# Locating the biaxial strain in the (010) plane that gives SiCO4 (P2) a chosen minimum direct gap

For SiCO4 (P2), the question is which biaxial strain in the (010) plane gives a minimum direct gap of 6.610 eV, to within 0.003 eV. It is answered with PBEsol calculations in the unnamed code. Only the following settings can be calculated: -3.6, -2.4, -1.2 and 0 %.

The search starts at 0 %, which gives 6.482 eV. The first run used a setting at one end of the available range, and its value was too low. Only settings on one side therefore remain, and the next is −1.2 %, which gives 6.556 eV. By a linear estimate the target lies at about −2.1 %. The nearest setting is −2.4 %, and it returns 6.601 eV. Moving on in the same direction to −3.6 % gives 6.609 eV. The result is close enough to the target, and no further runs are needed.